# Selecting one of the crystals of two elements by its mean nearest-neighbour distance

Which of 12 crystals of two elements has a mean nearest-neighbour distance of 2.883 Å, within 0.030 Å? The mean nearest-neighbour distance is calculated for one candidate at a time with SevenNet-l3i5 in SevenNet.

Known values of the mean atomic mass for the candidates are as follows.

\begin{tabular}{lrr}
\hline
candidate & structure & mean atomic mass (u) \\
\hline
SiC & Cmc2\_1 & 20.05 \\
MnCd & CsCl type & 83.67 \\
Si5Ge3 & Pm & 44.79 \\
PdBi & Cmc2\_1 & 157.70 \\
Ni4W & I4/m & 83.72 \\
WN & NiAs type & 98.92 \\
Ru2Re & Cmcm & 129.45 \\
Si5Ge3 & Amm2 & 44.79 \\
NiSi & C2 & 43.39 \\
RhGe & P2\_13 & 87.77 \\
SnS2 & Fd-3m & 60.94 \\
CuSe2 & Pnnm & 73.83 \\
\hline
\end{tabular}

A guide for the search comes from earlier results for crystals of two elements. Within this group, a higher mean atomic mass mostly goes with a larger mean nearest-neighbour distance.

Starting with Ru2Re, the calculated mean nearest-neighbour distance is 2.682 Å.

The result lies below the target, which points to a higher mean atomic mass. The next candidate is PdBi, with 157.70 u, and it gives 2.888 Å.

With this the search is complete. This crystal meets the target of 2.883 Å within the tolerance.